The aim was to find the pressure for which the minimum direct gap of Mg4ZnSnO6 (P2/m) equals 1.864 eV within 0.010 eV. All runs used HSE06@PBE in GPAW. Structural relaxation had been carried out beforehand using PBEsol. Calculations are available only at the following settings: 0, 2, 4 and 6 GPa.

The search started at 0 GPa with a result of 1.934 eV. The first run used the extreme setting and returned a value that was too high. This left settings on a single side of it, of which 2 GPa was tried next. The result was 1.860 eV. This agrees with the target of 1.864 eV within the tolerance, and the search ends after two runs. By interpolation, the setting that would give exactly 1.864 eV is estimated at about 1.89 GPa.